The question is which strain along [001] under uniaxial stress gives GaB5As6 (Pmm2) a volume per atom of 14.98 Å³, to within 0.01 Å³. I answered it with MACE-MPA-0 calculations in MACE 0.3.16. Runs are only available at -3, -2, -1 and 0 %.

First run at 0 %, result 15.06 Å³. Stretching a crystal usually gives it more volume. With the current value too high, that points to -1 %, and the run there gives 15.02 Å³.

A straight line through the last two runs reaches the target at about -2.0 %. The nearest available setting is -2 %, which gives 14.98 Å³. This is within the tolerance, and the search is done.